**Which of the films with (110) faces has the wanted ionisation energy**

Among 10 films with (110) faces, we want one with an ionisation energy of 4.2 eV, give or take 0.1 eV. The calculations use LDA in SIESTA and treat one candidate per run. We did not relax the structures with the same method: that step was done with PBE.

We start from the band gap of the candidates, taken from earlier calculations and collected in the table below.

```
candidate        crystal structure                     film  band gap (eV)
YScN2(110)                  P4/mmm                    4.7 Å            0.3
MgCO3(110)                    Pnma                    9.4 Å            3.6
GaN(110)               zinc blende                   11.3 Å            1.5
MgO(110)                         –  14 Å, Mg at the surface            2.1
CuBS2(110)                   I-42d                    7.1 Å            1.5
GeSe2(110)                   I-42d                    6.4 Å            1.4
GaSb(110)              zinc blende                    4.4 Å            1.0
MgSiN2(110)                  I-42d                    6.5 Å            2.3
ScAuSn(110)           half-Heusler                    4.6 Å            0.5
Pb6Te2SeS3(110)               P2/m                    7.6 Å            0.7
```

In earlier results for films with (110) faces, the ionisation energy has mostly been higher where the band gap is larger, so the band gap serves as a guide for picking candidates.

We start with CuBS2(110), which gives 5.5 eV. That is too high, so the next candidate has a smaller band gap: YScN2(110), with 0.3 eV. It gives 2.9 eV. Fitting a straight line to the last two results places the target at a band gap of about 0.9 eV. GaSb(110), at 1.0 eV, is the closest of those left, and its result is 4.9 eV. The linear estimate from the last two results is a band gap of about 0.8 eV. We take Pb6Te2SeS3(110), the nearest candidate left with 0.7 eV, and obtain 5.0 eV. Here the rule of thumb fails: the result for Pb6Te2SeS3(110) lies further from the target. The band gap is only part of the picture, and the search continues. Since the value is too high, we pick ScAuSn(110), whose band gap is smaller at 0.5 eV. The calculation gives 4.2 eV. This is the crystal the search was looking for.